Target: a band gap of 1.694 eV ± 0.010 eV for ScGaIn2O6 (P-6m2), by adjusting the pressure. Calculations: PBEsol, Quantum ESPRESSO. Before these calculations, all structures had been relaxed with PBE. The calculations can be run at 0, 2, 4, 6 and 8 GPa and at no other settings.

The search begins at 4 GPa, with a result of 1.768 eV. The result lies above the target. To find the direction, a second run at 8 GPa follows, giving 1.911 eV.

A straight line through the two latest runs hits the target near 1.9 GPa, so the next run is at 2 GPa. It gives 1.693 eV. This matches the target of 1.694 eV within tolerance. The search stops after three runs.

The following table gives every run from this page in the order it was made.

\begin{tabular}{lr}
\hline
pressure (GPa) & band gap (eV) \\
\hline
4 & 1.768 \\
8 & 1.911 \\
2 & 1.693 \\
\hline
\end{tabular}